### Working out the share of Mo replaced by Pb needed for a given density of states near the Fermi level in TaMo5 (Cmmm)

The question was at which share of Mo replaced by Pb the density of states near the Fermi level of TaMo5 (Cmmm) would reach 0.624 states/eV per atom, within 0.020 states/eV per atom, and we answered it with PBE calculations in Quantum ESPRESSO 7.5. Only the settings 0, 5, 10 and 20 % are admissible for the calculations.

At 0 %, the starting point, the calculation gave 0.549 states/eV per atom.

That first run, at the outermost setting, gave a value that was too low. Nothing lay past it, so we went the other way to 5 %, and the result was 0.611 states/eV per atom.

That fell inside the tolerance, and we were done after two runs.